I ask at which pressure the density of Ba3MgNb2O9 (P-3m1) reaches 6.645 g/cm³, within 0.020 g/cm³, and answer it with PBEsol calculations in Quantum ESPRESSO. The available settings are limited to 0, 2.5, 5, 7.5 and 10 GPa. No other settings can be run.

I start at 2.5 GPa and obtain 6.366 g/cm³. The value so far is too low. Since pressure raises the density, I move to 5 GPa, which gives 6.466 g/cm³. On a straight line through the last two runs the target lies at about 9.5 GPa, so I go to 10 GPa, the nearest setting on offer. It gives 6.651 g/cm³. This meets the target of 6.645 g/cm³ within the tolerance, so no further run is needed.